### Adjusting the biaxial strain in the (001) plane to set the minimum direct gap of ZrHfO4 (P-4m2)

We want to find the biaxial strain in the (001) plane at which ZrHfO4 (P-4m2) has a minimum direct gap of 5.41 eV, give or take 0.05 eV. The runs use HSE06@PBE in GPAW. Before these calculations, the structures were relaxed with a different method, PBEsol. We can run the calculation at 0, +1.5, +3 and +4.5 %, and at no other setting.

A first run at 0 % yields 6.40 eV.

Because the first run already sat at the end of the range and came out too high, every remaining setting lies on one side of it. We therefore continued with +3 % and obtained 5.76 eV.

The last two points, joined by a straight line, suggest about +4.6 %. We take the nearest available setting, +4.5 %, which gives 5.44 eV.

That is close enough to the target of 5.41 eV, and the search stops after three runs.